Searching among crystals of three elements for a prescribed effective electron mass

Calculations with ABINIT, using LDA, are performed candidate by candidate in order to find which of 9 crystals of three elements has an effective electron mass of 0.47 mₑ, within 0.02 mₑ.

The band gap of every candidate is already known from previous calculations. The values are as follows.

```
candidate  structure  band gap (eV)
Mg2FeH6        Fm-3m           1.74
InBN2          I-42d           2.07
InAlN2        Pmc2_1           1.55
InAlSb2         P3m1           0.47
BAsO4            I-4           4.72
Ba4S3O         Pm-3m           1.41
ScInN2         I-42d           1.99
MgSiS3           R-3           1.44
PdAsP             Cc           0.46
```

In earlier results for crystals of three elements, the band gaps and effective electron masses have mostly risen together, a larger band gap usually meaning a larger effective electron mass. The selection follows this pattern. We begin with InAlN2, which gives 0.20 mₑ. Being too low, the result points towards a larger band gap. The choice falls on ScInN2 (1.99 eV), which gives 0.47 mₑ. This is the crystal that was looked for, and no further candidates need be examined.